This search seeks the thickness of a hydrogen-capped film with (001) faces for which Si (diamond) has an electron affinity of 4.037 eV, with a tolerance of 0.020 eV. Each run is a PBEsol calculation performed in GPAW. Calculations are available only at the following settings: 5.4, 10.9, 16.3 and 21.7 Å.

At 21.7 Å, the initial calculation yields 4.077 eV. The first run used the extreme setting, and the value it gave is too high. Only settings on one side of the range remain, so 16.3 Å is tried next. It gives 4.034 eV. The target of 4.037 eV is thereby met within the tolerance, and the search stops here.